This search covers 10 crystals of three elements. The target is a transverse speed of sound of 1.266 km/s, with a tolerance of 0.050 km/s, and I calculate the candidates singly with PET-OMat-S+D3(BJ) in UPET 0.3.1. Before choosing, I collected the volume per atom of each candidate from earlier calculations, as shown in the following table.

| candidate | structure | volume per atom (Å³) |
|---|---|---|
| GaIn5P6 | P3m1 | 24.66 |
| Ga5InP6 | Cm | 21.04 |
| Hg4TeSe3 | P-43m | 30.92 |
| Cs2BrCl | R-3m | 45.19 |
| Cd2SeS | I-42d | 26.88 |
| Cd4Te3S | Pmm2 | 32.04 |
| Ga4In3Sb7 | R3m | 31.47 |
| ZrPtGe | half-Heusler | 19.34 |
| ZnCdSe2 | R3m | 25.59 |
| AlGa5Sb6 | Cm | 28.85 |

Earlier results for crystals of three elements show that those with a larger volume per atom mostly have a lower transverse speed of sound, and I used this to guide my choice. The first calculation, for Ga5InP6, gives 3.230 km/s. Above target, so the next candidate is Cs2BrCl, with a larger volume per atom of 45.19 Å³. It gives 1.269 km/s. This meets the target: Cs2BrCl gives 1.269 km/s, after two runs in total.